Which of the crystals with the wurtzite structure has the band gap I was after

Which of 10 crystals with the wurtzite structure has a band gap of 5.8 eV, within 0.2 eV? I worked through them one at a time with PBEsol calculations in Quantum ESPRESSO. I took the crystal structures from an earlier relaxation with PBE and did not relax them again.

For each candidate I already had the mean atomic mass, shown in this table.

```
candidate  mean atomic mass (u)
InBi                      161.9
InAs                       94.9
BeO                        12.5
AlN                        20.5
GaSb                       95.7
LiCl                       21.2
SiGe                       50.4
InN                        64.4
RhGe                       87.8
InP                        72.9
```

For crystals with the wurtzite structure, earlier results show that those with a higher mean atomic mass mostly have a smaller band gap, so I used that to guide the choice.

1. I began with InBi. Its band gap comes out at 0.0 eV.
2. The value is too low, so InN is tried next for its lower mean atomic mass of 64.4 u. It gives 0.0 eV.
3. That is too low. The next candidate has a lower mean atomic mass. It is BeO, at 12.5 u, and it gives 7.3 eV.
4. Linearly, the last two results point to a mean atomic mass of about 23.2 u. The nearest remaining crystal is LiCl with 21.2 u. It comes out at 5.7 eV.

That matches 5.8 eV, so this is the crystal I was after, found in four runs.